At what pressure does Cs4I3Br (Im-3m) get a maximum zone-centre phonon frequency without LO shift of 96.4 cm⁻¹, within 3.0 cm⁻¹? Calculations with PBE in VASP 6.6.1 answer that. Runs were only possible at 0, 1.5, 3 and 6 GPa, so the answer is limited to those points.

I began at 0 GPa and got 63.4 cm⁻¹. With the first run at the end of the range already too low, the search could only move one way. Running 1.5 GPa gave 83.0 cm⁻¹. The last two results, joined by a straight line, hit the target at roughly 2.5 GPa. So next is 3 GPa, giving 97.8 cm⁻¹. That is within tolerance of the target, so the search stops here.

All runs in one place, in the order they were done:

| pressure (GPa) | max. phonon at Γ, no LO shift (cm⁻¹) |
|---|---|
| 0 | 63.4 |
| 1.5 | 83.0 |
| 3 | 97.8 |